Using PBEsol in Quantum ESPRESSO, I searched for the thickness of a film with (010) faces at which the calculated minimum direct gap of NaAgH2F4 (C2/m) equals 2.688 eV to within 0.030 eV. Calculations can be carried out only at the following settings: 3.5, 5.3, 7 and 8.8 Å.

I began at 5.3 Å and obtained 2.884 eV. With the result above the target and no direction yet known, I tried 8.8 Å next, which gave 2.707 eV. This is close enough to 2.688 eV to fall within the tolerance, so no further runs were needed.